Target: a volume per atom of 14.736 Å³ for HfTi3Si4 (Pmmm), within 0.050 Å³, reached by adjusting the pressure. Method: PBEsol, in VASP. Within this protocol, a run can be made at each of 0, 2.5, 5 and 7.5 GPa, and at no setting outside this list.

The first run, at 0 GPa, gives 14.838 Å³. The present result is too high, and pressure lowers the volume per atom. This points to 5 GPa as the next setting. There the value comes out at 14.343 Å³.

The target lies between the results at 0 GPa and 5 GPa, so the next run is at 2.5 GPa, between the two. It gives 14.577 Å³. Settings 0 GPa and 2.5 GPa are adjacent, and their results enclose the target of 14.736 Å³. Both miss it by more than the tolerance. The best available choice is 0 GPa, which gives 14.838 Å³. A straight line between the two points crosses the target near 1.0 GPa.